Which of 12 crystals of space group Cm that contain phosphorus has a volume per atom of 23.15 Å³, within 0.40 Å³? To answer this, we calculate the volume per atom of one candidate after another with PBE in VASP.

We have at our disposal the mean atomic mass of each candidate, listed in the table below.

| candidate | mean atomic mass (u) |
|---|---|
| Cs4P3Br3 | 86.4 |
| Ga5InSb3AsP2 | 80.5 |
| Al4As2PN | 37.8 |
| Bi2Sb2PClO4 | 79.2 |
| Al3Ga2SbP4 | 46.6 |
| YAl3P4 | 36.7 |
| Na5Sb5P6H2 | 50.6 |
| Al4B3P7 | 25.5 |
| Al5InP6 | 36.3 |
| AlIn3As2P2 | 72.9 |
| Al8In2As5P5 | 48.7 |
| Li2P2Te3S3 | 55.5 |

The choice is guided by a tendency seen in earlier results for crystals of space group Cm that contain phosphorus: a higher mean atomic mass mostly goes with a larger volume per atom.

The first calculation, for Al3Ga2SbP4, yields a volume per atom of 22.46 Å³. The result falls short of the target. We therefore turn to Al8In2As5P5, whose mean atomic mass is higher at 48.7 u, and obtain 23.16 Å³. The value is within the tolerance of the target, and this crystal is the one sought.